To find which of 12 crystals of the CdI2 type came to an elastic constant C11 of 140.3 GPa, within 4.0 GPa, candidates were calculated singly in SIESTA 5.4.2 with vdW-DF-cx. Values of mean nearest-neighbour distance from earlier calculations were available for all candidates and are given below.

```
candidate  mean nearest-neighbour distance (Å)
NbS2                                     2.475
PtSe2                                    2.546
HfSe2                                    2.667
GeSe2                                    2.607
MgCl2                                    2.530
ZrSe2                                    2.688
ZrS2                                     2.558
HfS2                                     2.542
MgI2                                     2.945
PtTe2                                    2.732
HfTe2                                    2.883
SnSe2                                    2.761
```

Earlier results for crystals of the CdI2 type showed that those with a larger mean nearest-neighbour distance mostly had a lower elastic constant C11, and this guided the choice of candidates. The first candidate was HfS2, whose elastic constant C11 came out as 147.2 GPa. Since the value exceeded the target, the next candidate was ZrS2, with a larger mean nearest-neighbour distance of 2.558 Å. Its result was 142.9 GPa. The search ended here, since this was the crystal that had been sought.